Calculations with PBEsol in VASP are made, candidate by candidate, to find which of 10 crystals of space group P6_3/mmc reaches a c-axis product of resistivity and mean free path of 47.13 ×10⁻¹⁶ Ω m² within 0.50 ×10⁻¹⁶ Ω m². Values of volume per atom from earlier calculations are available for all candidates. They are given below.

| candidate | volume per atom (Å³) |
|---|---|
| SrRhAs | 22.571 |
| Ti2Ga | 15.543 |
| Ti2In | 17.878 |
| ReP2 | 15.405 |
| Au | 17.004 |
| PtRu2 | 13.931 |
| CoRu2 | 12.401 |
| Ag | 16.660 |
| Ti2Al | 16.067 |
| CdCuP | 16.591 |

Earlier results for crystals of space group P6_3/mmc show that those with a larger volume per atom mostly have a larger c-axis product of resistivity and mean free path. For crystals of space group P6_3/mmc, this is used to guide the choice. The c-axis product of resistivity and mean free path of PtRu2, taken first, comes out as 5.42 ×10⁻¹⁶ Ω m². A larger volume per atom is sought because the last value is too low. The candidate SrRhAs (22.571 Å³) is taken and gives 46.92 ×10⁻¹⁶ Ω m². The target of 47.13 ×10⁻¹⁶ Ω m² is met, so this is the crystal that was looked for.